Finding the share of Li replaced by Cs at which LiF (rock salt) reaches a set Debye temperature

Goal: a Debye temperature of 289.5 K for LiF (rock salt), within 20.0 K, by adjusting the share of Li replaced by Cs. All runs use PBEsol in VASP. Only the following settings can be used for a run: 0, 25, 50, 75 and 100 %.

My first run is at 25 % and gives 322.2 K. This is too high. To learn which way to move, I run a second point at 75 %, which gives 197.2 K. Since the target falls between the values at 25 % and 75 %, I try 50 % next and get 240.1 K. Between the neighbouring settings 25 % and 50 % the result passes 289.5 K, but it lands within the tolerance at neither. The nearest result is 322.2 K, at 25 %. A straight-line estimate places the target at about 35 %.

The following table gives the complete sequence of runs, in the order I ran them.

```
share replaced (%)  elastic Debye temperature (K)
25                                          322.2
75                                          197.2
50                                          240.1
```